We want to know at which biaxial strain in the (0001) plane the strain normal to the plane of Ga5SbAs2P2 (R3m) reaches -1.05 %, within 0.20 %. We answer this with PET-OMAD-S calculations in UPET. Runs are available at -3, -1.5, +1.5 and +3 % and at no other settings.

At +1.5 %, the starting point, the calculation yields -0.76 %. The value obtained so far is too high. Since a crystal that is stretched in a plane usually gets thinner across it, the next run uses +3 %, which gives -1.51 %. Since +1.5 % and +3 % are neighbours among the available settings and the target of -1.05 % lies between their results, there is nothing further to try. Neither result is within the tolerance. The nearer one belongs to +1.5 %, at -0.76 %. Interpolating linearly between them, the target would be met at roughly +2.1 %.